Sought: the volume per atom that gives NaF (CsCl type) a pressure of -3.8 GPa ± 0.2 GPa. Method: r2SCAN. Program: VASP 6.6.1. Calculations are available only at 10.573, 10.898, 11.226 and 11.553 Å³.

At 11.226 Å³, the calculation yields -2.4 GPa.

It is known that a smaller volume means a higher pressure. As the value so far is too high, the search continued with 11.553 Å³. The result was -3.8 GPa.

The deviation from the target -3.8 GPa is within the tolerance, so the search stops here.